For CdGeAs2 (I-42d), the goal is a mean nearest-neighbour distance of 2.5062 Å within 0.0020 Å, and the thickness of a film with (110) faces that gives it is sought through SevenNet-l3i5 calculations in SevenNet 0.13.0. Runs are possible at 4.2, 8.4, 12.6 and 16.8 Å only, so the answer has to be one of these settings.

A first run is made at 8.4 Å and gives 2.4959 Å. Since the value is below the target and a single run gives no direction, a second run follows at 4.2 Å, giving 2.4517 Å. Reversing direction, the next run is made at 16.8 Å and gives 2.5114 Å. The target lies between the results at 8.4 Å and 16.8 Å, so the next run is at 12.6 Å, between them. It gives 2.5056 Å. That result lies close enough to 2.5062 Å, so no further run is needed.

Below, the runs are collected in the order in which they were performed.

```
thickness (Å)	mean nearest-neighbour distance (Å)
8.4	2.4959
4.2	2.4517
16.8	2.5114
12.6	2.5056
```